### Screening crystals that contain nitrogen for a target density

In this protocol the density of 14 crystals that contain nitrogen is calculated one crystal after the other with PBE in VASP 6.6.1 until one of them reaches 6.9 g/cm³ within 0.2 g/cm³.

The candidates are listed below together with their mean atomic mass, which is known beforehand.

| candidate | structure | mean atomic mass (u) |
|---|---|---|
| ZrPbBiN | P3m1 | 130 |
| Zr2CN | P4/mmm | 52 |
| InAlN2 | P3m1 | 42 |
| TiRu3CN3 | P3m1 | 51 |
| BaSrCa2N2Cl2 | R3m | 51 |
| Na3WN3 | Cc | 42 |
| HgSn2N2 | P4mm | 93 |
| Al2Ga2As2PN | Cm | 49 |
| TaNbCN | P-6 | 75 |
| Sc2AlIn2N5 | Imm2 | 42 |
| TaNb3C2N2 | R-3m | 64 |
| GeSnN2 | P2_1/c | 55 |
| Nb4C3N2 | C2/m | 48 |
| InAlN2 | C2/m | 42 |

Since earlier results for crystals that contain nitrogen show a higher density mostly accompanying a higher mean atomic mass, this relation serves as a guide in the search.

For TaNb3C2N2, with which the search opens, the result is 9.6 g/cm³. The result is above the target, so we continue with Na3WN3, a candidate with a lower mean atomic mass (42 u), and obtain 4.4 g/cm³. The straight line through the last two results hits the target near 53 u in mean atomic mass. Of the crystals left, Zr2CN is nearest, with 52 u. It comes out at 6.9 g/cm³. Since the value falls inside the tolerance, the search ends here with this crystal as the one sought.